We have 15 crystals of space group C2/m and want one with a density of 5.664 g/cm³, allowing 0.500 g/cm³. Calculations with PET-OMat-S in UPET are made for one candidate at a time.

We start from the mean atomic mass of the candidates, known in advance and given in the following table.

| candidate | mean atomic mass (u) |
|---|---|
| Co3Ni | 58.87 |
| HfIrRu2O8 | 58.40 |
| AlIn2N3 | 49.77 |
| La2V2O9 | 40.28 |
| BaAg2SnS4 | 75.00 |
| SiGe3O8 | 31.16 |
| Zr3SiO8 | 35.81 |
| Si4Ge | 36.99 |
| YSc8Ga2BiN12 | 40.21 |
| Na2FeCoF6 | 27.47 |
| Pb3Se2S | 135.27 |
| CoIr2Ru3 | 124.43 |
| HfW5N6 | 98.48 |
| Y5Al3N8 | 39.85 |
| RbYAl8 | 39.02 |

To choose the next candidate, we use a trend seen in earlier results for crystals of space group C2/m: where the mean atomic mass is higher, the density is mostly higher as well.

First we calculate HfIrRu2O8 and find 8.570 g/cm³. The value lies above the target. Moving to a lower mean atomic mass, we calculate SiGe3O8, whose mean atomic mass is 31.16 u, and get 5.561 g/cm³. This value is within the tolerance, so this crystal is the one we wanted.